With PBEsol in Quantum ESPRESSO 7.5, 9 films with (10-10) faces that contain selenium are calculated one at a time until a minimum direct gap within 0.04 eV of 0.51 eV is found.

Earlier calculations give the following values of mean nearest-neighbour distance for the candidates.

```
candidate        crystal structure                     film  mean nearest-neighbour distance (Å)
Pb6Te5Se(10-10)              P-3m1                    3.9 Å                                 2.93
ZnSe(10-10)               wurtzite                    3.4 Å                                 2.37
Zn2SeS(10-10)               P6_3mc                   13.4 Å                                 2.31
Pb3Te2Se(10-10)              P-3m1                   15.5 Å                                 3.01
Cd3Te2Se(10-10)                  –  12 Å, Se at the surface                                 2.69
CdPbSe2(10-10)              P6_3mc                    7.3 Å                                 2.68
Cd3Se2S(10-10)                   –   11 Å, S at the surface                                 2.53
Sn3Se2S(10-10)               P-3m1                   10.8 Å                                 2.76
HgSe(10-10)                 P3_121                    6.1 Å                                 2.52
```

Earlier work on films with (10-10) faces that contain selenium shows that a larger mean nearest-neighbour distance is mostly found together with a smaller minimum direct gap, and this is used to direct the search. The first candidate is ZnSe(10-10), and its minimum direct gap comes out at 2.28 eV. The result exceeds the target. The next candidate therefore has a larger mean nearest-neighbour distance: Pb3Te2Se(10-10) (3.01 Å), which gives 0.52 eV. This crystal meets the target of 0.51 eV, which concludes the search after two runs.